# Which of the crystals that contain platinum has the wanted longitudinal speed of sound

This section searches 10 crystals that contain platinum for a longitudinal speed of sound of 5.1 km/s, with a tolerance of 0.1 km/s. The calculations use SevenNet-l3i5 in SevenNet 0.13.0 and proceed candidate by candidate.

For each candidate, the volume per atom is already known from previous calculations. The table below shows these values.

| candidate | structure | volume per atom (Å³) |
|---|---|---|
| NiPt4WMoSi5 | Pm | 14.848 |
| PtSi4 | Ccce | 15.753 |
| Pt4Si3Ge5 | P-43m | 17.337 |
| PtSi5SnC5 | P3m1 | 12.643 |
| Cu2AgPt | R3m | 14.535 |
| HfCoPt6 | P4/mmm | 15.633 |
| Al2Pt9Ge | P-3m1 | 15.251 |
| Pd2Pt2SiGe | Pmmm | 16.373 |
| VCo2PtSi2 | P2_1/m | 12.305 |
| ZrPtGe | half-Heusler | 19.961 |

Among crystals that contain platinum, a larger volume per atom has in earlier results mostly gone together with a lower longitudinal speed of sound. The search draws on this tendency. A first calculation for Pt4Si3Ge5 gives a longitudinal speed of sound of 3.7 km/s. Too low a result points to a crystal with a smaller volume per atom. The choice is Cu2AgPt, with 14.535 Å³. It yields 4.4 km/s. The value lies below the target. A smaller volume per atom is called for, and PtSi5SnC5, at 12.643 Å³, gives 7.0 km/s. After three runs, the search has not found the wanted crystal. The results and the guiding rule place its volume per atom between 12.643 Å³ and 14.535 Å³, with 5.1 km/s as the aim. No untried candidate falls in this interval. The nearest value came from Cu2AgPt, with 4.4 km/s.